For Ti2In3Au3 (Amm2), we look for the pressure that gives a density of 11.682 g/cm³ within 0.030 g/cm³. Each run is a calculation with PBEsol in SIESTA. Only the settings 0, 1.5, 3, 4.5 and 6 GPa can be used in the calculations.

The first run, at 0 GPa, gives 11.601 g/cm³.

It is known that pressure raises the density. With the present value too low, the search therefore continues with 3 GPa, and the result is 11.880 g/cm³.

According to a straight line through the last two points, the target lies at roughly 0.9 GPa. At 1.5 GPa, the nearest available setting, the value is 11.745 g/cm³.

No available setting meets the tolerance. The target of 11.682 g/cm³ falls between the results for the neighbouring settings 0 GPa and 1.5 GPa, and the closest result is that of 1.5 GPa, namely 11.745 g/cm³. Linear interpolation between the two places the target at about 0.8 GPa.